## Which biaxial strain in the (10-10) plane gives ZrWN2 (P-6) the wanted volume per atom

The task is to find the biaxial strain in the (10-10) plane that gives ZrWN2 (P-6) a volume per atom of 11.727 Å³ within 0.010 Å³. Each run is a PBE calculation in VASP. Runs are restricted to the following settings: -1.5, -1, -0.5 and 0 %.

The first run is at -0.5 % and gives 11.799 Å³.

So far the value is too high. The next setting follows from the fact that stretching a crystal usually gives it more volume, which points to -1 %. Its result is 11.726 Å³. That is within the tolerance, so the search stops here.